Candidates from a set of 8 single layers that contain bromine are calculated in turn, with PBEsol in GPAW, until one has a minimum direct gap within 0.08 eV of 4.46 eV.

Earlier calculations give the mean nearest-neighbour distance for every candidate. The values are as follows.

```json
[
  {"candidate": "CuTe2Br", "mean nearest-neighbour distance (Å)": 2.472},
  {"candidate": "HgBr2", "mean nearest-neighbour distance (Å)": 2.643},
  {"candidate": "BiBr3", "mean nearest-neighbour distance (Å)": 2.867},
  {"candidate": "SnBrN", "mean nearest-neighbour distance (Å)": 2.326},
  {"candidate": "LuNbBr2N2", "mean nearest-neighbour distance (Å)": 2.283},
  {"candidate": "SrIBr", "mean nearest-neighbour distance (Å)": 3.118},
  {"candidate": "CdIBr", "mean nearest-neighbour distance (Å)": 2.850},
  {"candidate": "Zr2As2BrCl", "mean nearest-neighbour distance (Å)": 2.650}
]
```

Earlier results for single layers that contain bromine show that those with a larger mean nearest-neighbour distance mostly have a larger minimum direct gap. This guides the choice.

For the first candidate, LuNbBr2N2, the calculated minimum direct gap is 0.78 eV. Since the value is too low, the search moves to a larger mean nearest-neighbour distance. SrIBr, with 3.118 Å, gives 4.49 eV. The target is reached with SrIBr, at 4.49 eV, after two runs.